Searching films that contain oxygen for a given ionisation energy

One of 9 films that contain oxygen is to be found whose ionisation energy is 7.3 eV, to within 0.1 eV. rev-vdW-DF2 calculations in VASP 6.6.1 treat one candidate at a time. Before these calculations, each structure was relaxed with PBEsol.

From earlier calculations, the candidates have the following band gaps:

| candidate | crystal structure | film | band gap (eV) |
|---|---|---|---|
| Ba2LaSbO6(010) | C2/m | 6.1 Å | 1.59 |
| TiO2(100) | P2_1/c | 4.7 Å | 2.37 |
| WPbO4(001) | I4_1/a | 11.9 Å | 3.02 |
| HfTiO4(010) | P2_12_12 | 10.1 Å | 2.83 |
| CsCuO(100) | Cmcm | 11.8 Å | 0.54 |
| LuGaO3(001) | C2/m | 17.9 Å | 1.65 |
| SrCaPdO3(001) | – | 13 Å, Ca at the surface | 0.49 |
| LiSiNO(100) | Pca2_1 | 7.8 Å | 3.48 |
| MgZnO2(10-10) | R-3m | 5.2 Å | 0.60 |

Since earlier results for films that contain oxygen mostly pair a larger band gap with a higher ionisation energy, the search is guided by the band gap. First candidate: HfTiO4(010), with 7.0 eV. Too low, so next a crystal with a larger band gap: WPbO4(001), at 3.02 eV. It gives 7.3 eV. This crystal meets the target 7.3 eV, and the search ends.